This section follows a search for the biaxial strain in the (0001) plane that gives Ge (P6_3/mmc) an in-plane stress of -3.61 GPa, within 0.30 GPa, the in-plane stress being calculated with RPBE in VASP. At our disposal are runs at the settings -2.4, -1.2, +1.2 and +2.4 % and at no others, and it is within this set that the answer has to be found.

At +2.4 %, the starting point, the result is 2.92 GPa. It is known that more stretching needs more tensile stress. With the current value too high, this fixes the side on which the search must continue, and the run with +1.2 % returned 1.55 GPa.

Taking the last two results as lying on a straight line gives an estimate of about -3.3 % for the target. The closest setting available is -2.4 %, where the calculation gives -3.63 GPa. The result falls within the tolerance of the target, and the search is complete after three runs.